### Progress on finding the strain along [0001] under uniaxial stress that gives CaZn2P2 (P-3m1) the wanted minimum direct gap

At what strain along [0001] under uniaxial stress does the minimum direct gap of CaZn2P2 (P-3m1) come to 1.018 eV, within 0.010 eV? To answer this, we ran calculations with RPBE+D3 in GPAW 26.7.0 at a sequence of settings. The calculations could only be carried out at -3, -2, -1 and 0 %, so the answer has to be read from these settings.

Our starting point was 0 %, where the calculation gave 1.144 eV. Since the first result was too high and had come from a setting at the edge of the range, every remaining candidate lay on a single side of it. The search moved to -1 %, and this run gave 1.089 eV. From a linear estimate based on the last two runs we expected the target at about -2.3 %, so we ran at -2 %, the closest setting available, and obtained 1.020 eV. The result matches the target of 1.018 eV within the tolerance, and with three runs made the search was finished.